# Search among crystals that contain magnesium for a given minimum direct gap

This search looks for a minimum direct gap of 3.39 eV, within 0.10 eV, among 15 crystals that contain magnesium. Each candidate is calculated in turn, using LDA in FLEUR. The crystal structures were relaxed with r2SCAN before these calculations. The table lists the mean atomic mass of each candidate. These values are already known.

| candidate | structure | mean atomic mass (u) |
|---|---|---|
| MgSiP2 | I-42d | 29 |
| MgZn4O5 | R-3m | 37 |
| Mg3CdTeS3 | P3m1 | 51 |
| CsKMgSe2 | P-4m2 | 71 |
| MgH2 | Pbcn | 9 |
| MgCdO2 | Pmmn | 42 |
| LiMgAs | half-Heusler | 35 |
| Mg2GeSnO6 | C2/m | 34 |
| CaMgBiF | P4/nmm | 73 |
| MgCdSiGeO6 | R3 | 33 |
| NaLiMg2F6 | Amm2 | 19 |
| BaMg2Bi2 | P-3m1 | 121 |
| MgO | P4_2/mnm | 20 |
| MgZn3O4 | P3m1 | 36 |
| Mg5ZnO6 | Cmmm | 24 |

For crystals that contain magnesium, earlier results link the two properties. Those with a higher mean atomic mass mostly have a smaller minimum direct gap. The next candidate is chosen on this basis.

The search begins with CaMgBiF, which gives 0.85 eV. The result is below the target. Next is MgSiP2, whose mean atomic mass is lower, at 29 u. It gives 1.21 eV. This falls short. The next candidate, MgH2, has a lower mean atomic mass of 9 u. Its result is 3.45 eV. This is the one that was looked for. The search stops after three runs.